To find out at which pressure the volume per atom of TiReSeS3 (P3m1) equals 17.498 Å³ within 0.080 Å³, a series of PBE+D3(BJ) runs was made in VASP 6.6.1. We only have calculations at 0, 1.5, 3 and 6 GPa, so those are the settings to choose from.

A first calculation at 0 GPa comes out at 18.445 Å³. The value so far is too high. Since pressure lowers the volume per atom, the next setting to try is 1.5 GPa, which gives 17.909 Å³. A straight line through the last two runs reaches the target at about 2.7 GPa. The nearest available setting is 3 GPa, which gives 17.477 Å³. That is within the tolerance, so the search stops here.

The table below lists every run from the text above, from first to last.

| pressure (GPa) | volume per atom (Å³) |
|---|---|
| 0 | 18.445 |
| 1.5 | 17.909 |
| 3 | 17.477 |